### Finding the right strain along [010] under uniaxial stress for the uniaxial stress of NaLaTi2O6 (P4/mmm)

For NaLaTi2O6 (P4/mmm), we want a uniaxial stress of -6.06 GPa (within 0.60 GPa) and ask which strain along [010] under uniaxial stress gives it. Calculations with PBEsol in GPAW 26.7.0 were used to find out. The runs were limited to -2.4, -1.2, +1.2 and +2.4 %, so no other settings were available to us.

The run at -1.2 % comes out at -3.10 GPa. So far the value is too high. We know that more stretching needs more tensile stress, so the next step was -2.4 %, which gave -6.31 GPa. We stopped here, since this result is within the tolerance. In total the search took two runs.